The aim was to find the strain along [0001] under uniaxial stress at which the volume per atom of CdSe (wurtzite) came to 27.827 Å³, within 0.020 Å³. The runs used Stillinger-Weber in LAMMPS. Only a fixed set of settings was available for the simulations: 0, +1, +2 and +3 %.

Starting at 0 %, the calculation returned 27.681 Å³.

With the current value too low, the search drew on a basic fact: stretching a crystal usually gives it more volume. Following it, the next run was made at +1 % and gave 27.833 Å³.

That settled it. The result lay within the tolerance, and two runs had been enough.